**Search over share of Se replaced by S for a target volume per atom in MoSe2 (R3m)**

Calculations with LDA in CP2K were run to find the share of Se replaced by S that brought the volume per atom of MoSe2 (R3m) to 17.88 Å³ within 0.10 Å³. Runs were restricted to 0, 16.7, 66.7, 83.3 and 100 %.

The first run, at 0 %, gave 19.65 Å³.
Since the first run was already at the limit of the range and gave too high a value, the remaining settings all lay in one direction. 66.7 % was selected next. Result: 17.84 Å³.
That value lay within the tolerance, and the search was closed.
An interpolation between the runs put exactly 17.88 Å³ at approximately 65.2 %.